Locating the share of O replaced by S at which CdO (rock salt) attains a target lattice parameter a

We determine the share of O replaced by S at which the lattice parameter a of CdO (rock salt) reaches 4.971 Å to within 0.040 Å, using MACE-MPA-0 calculations in MACE 0.3.16. The search is restricted to the discrete settings 0, 25, 50, 75 and 100 %.

The first calculation, at 50 %, gives 5.143 Å. The value is too high. Since one run alone does not show which way to proceed, a further run is made at 0 %, which yields 4.773 Å. A straight line through the last two runs reaches the target at approximately 27 %. The nearest available setting, 25 %, gives 4.968 Å. The result agrees with 4.971 Å to within the tolerance, so the search ends here, after three runs in total.